Target: a Debye temperature of 1075.61 K, within 20.00 K, among 10 crystals that contain silicon. Candidates are calculated sequentially with r2SCAN in VASP 6.6.1. The candidates and their mean nearest-neighbour distance, as found in earlier calculations, are as follows.

```
candidate,structure,mean nearest-neighbour distance (Å)
Ga2SiSe,I-42d,2.4278
Si3Sn,Cmcm,2.4017
Be2SiSnSb4,I-4,2.5191
Si3GeO8,Pmmm,1.7812
Ca3SiN,Pm-3m,2.5955
GeSiC2,P-4m2,1.9146
Si7Ge,P-43m,2.3632
Be2SiSnSbAs3,P1,2.3443
GaInCdSiAs4,I-4,2.4472
InSiCN,P3m1,1.8952
```

For crystals that contain silicon, earlier calculations indicate that a lower Debye temperature mostly accompanies a larger mean nearest-neighbour distance. The candidates are ranked accordingly. We begin with Ga2SiSe, which gives 341.21 K. Too low. The next choice is InSiCN, whose mean nearest-neighbour distance of 1.8952 Å is smaller, and it yields 617.23 K. The result lies below the target. We therefore move to a smaller mean nearest-neighbour distance and try Si3GeO8 (1.7812 Å), which gives 1062.42 K. With this result inside the tolerance, the crystal sought has been found.